Which of the crystals that contain nitrogen has the wanted minimum direct gap

The aim is to find, among 14 crystals that contain nitrogen, one whose minimum direct gap is 1.15 eV within 0.20 eV. Candidates are done one at a time, with G0W0@PBE in VASP. All calculations start from structures relaxed with PBEsol. For all candidates the mean atomic mass is known in advance.

```
candidate          mean atomic mass (u)
Al3Ga2InN6 (P3m1)                 34.94
KNO2 (Cm)                         21.28
ZnAl2SnN4 (Pm)                    36.76
NaN3 (R-3m)                       16.25
GaBN2 (R3m)                       27.14
AlBPN (P3m1)                      20.69
ScAl2GaN4 (P4mm)                  28.08
GaAlN2 (Pmc2_1)                   31.18
MgGaInSnN4 (Pm)                   47.95
ScAlGaN3 (P3m1)                   30.61
YInN2 (P3m1)                      57.94
CaCN2 (R-3m)                      20.03
GaAl3N4 (P-4m2)                   25.84
YAl2InN4 (P2/m)                   39.21
```

The candidates are crystals that contain nitrogen. In earlier results for such crystals, a higher mean atomic mass mostly went with a smaller minimum direct gap. This rule guides the search. The search starts with KNO2. The result is 6.99 eV. The result lies above the target. Next is MgGaInSnN4, with a higher mean atomic mass of 47.95 u. It gives 1.18 eV. This crystal is the one sought. No further candidates need checking.